The aim is to identify, among 11 crystals that contain arsenic, one with a band gap of 1.574 eV within 0.080 eV. The candidates are calculated one after the other with HSE06 in the unnamed plane-wave code. Prior to these calculations, the structures had been relaxed with PBE.

The mean atomic mass of each candidate is already known and is listed in the table below.

<table>
<tr><th>candidate</th><th>structure</th><th>mean atomic mass (u)</th></tr>
<tr><td>In4SbAsP2</td><td>R3m</td><td>89.74</td></tr>
<tr><td>In2AsP</td><td>P-4m2</td><td>83.88</td></tr>
<tr><td>Ba2VAsO6</td><td>P4/mmm</td><td>49.65</td></tr>
<tr><td>In4CdAs4S</td><td>R3m</td><td>90.34</td></tr>
<tr><td>Ga2SbAs</td><td>R3m</td><td>84.03</td></tr>
<tr><td>Ca4As2O</td><td>I4/mmm</td><td>46.59</td></tr>
<tr><td>CdAs</td><td>NiAs type</td><td>93.67</td></tr>
<tr><td>In4AsPO10</td><td>P1</td><td>45.32</td></tr>
<tr><td>CsVAs2Te7</td><td>C2</td><td>111.54</td></tr>
<tr><td>LaMn2Ir2As12</td><td>C2/m</td><td>90.13</td></tr>
<tr><td>CaLiAs</td><td>P-62m</td><td>40.65</td></tr>
</table>

Earlier results for crystals that contain arsenic show that those with a higher mean atomic mass mostly have a smaller band gap. This is used to guide the choice of candidates. For the first candidate, CdAs, the calculation gives 0.000 eV. Since the value falls short of the target, a candidate with a lower mean atomic mass is chosen, namely Ca4As2O (46.59 u). The calculation yields 1.990 eV. A straight line through the last two points meets the target at a mean atomic mass of about 56.43 u. The candidate nearest to this among those left is Ba2VAsO6 (49.65 u), which gives 0.000 eV. For a target of 1.574 eV, the results and the rule of the search point to a mean atomic mass between 46.59 u and 49.65 u. None of the candidates not yet computed has a mean atomic mass in this range, and the search was therefore concluded after three runs. The closest result was that of Ca4As2O, at 1.990 eV.